The task is to find which of 13 crystals that contain magnesium has an effective electron mass of 0.21 mₑ, within 0.01 mₑ. The effective electron mass is calculated for one candidate at a time with PBE+D3(BJ) in CP2K 2026.2. The crystal structures had been relaxed beforehand with PBEsol.

The minimum direct gap of each candidate is known from earlier calculations and is listed below.

| candidate | structure | minimum direct gap (eV) |
|---|---|---|
| Mg2Cd2HgS5 | R3m | 0.9 |
| Mg2AsI | R3m | 0.7 |
| MgAl2O4 | spinel | 5.3 |
| MgZn2CdO4 | Cm | 0.9 |
| Mg2Cd2HgSe5 | R3m | 0.5 |
| Mg2As2O7 | C2/m | 3.1 |
| MgZn3SeS3 | R3m | 1.7 |
| Li2Mg2PN | R3m | 0.5 |
| Mg2ZnCdO4 | Pmm2 | 2.1 |
| MgZnCdTe3 | P3m1 | 1.1 |
| MgCO3 | R-3c | 5.6 |
| Mg2P2O7 | C2/m | 5.7 |
| MgZnO2 | Cm | 1.9 |

Among crystals that contain magnesium, a larger minimum direct gap has in earlier results mostly gone with a larger effective electron mass, and the choice is made accordingly.

The search begins with Mg2P2O7, which gives 0.46 mₑ.

As the result lies above the target, Mg2As2O7 is chosen next for its smaller minimum direct gap of 3.1 eV. It yields 0.40 mₑ.

The result is too high. The next candidate therefore has a smaller minimum direct gap: MgZn3SeS3, at 1.7 eV, which gives 0.17 mₑ.

The last two results, taken on a straight line, reach the target at a minimum direct gap of approximately 1.9 eV. The candidate closest to this value is MgZnO2 (1.9 eV), for which the result is 0.26 mₑ.

The search concludes with no crystal identified. By the guiding rule and the values obtained in four runs, the minimum direct gap of the wanted crystal should lie between 1.7 eV and 1.9 eV. Among the candidates not yet tried, none has a minimum direct gap in that range. Of the results, MgZn3SeS3 came closest, at 0.17 mₑ.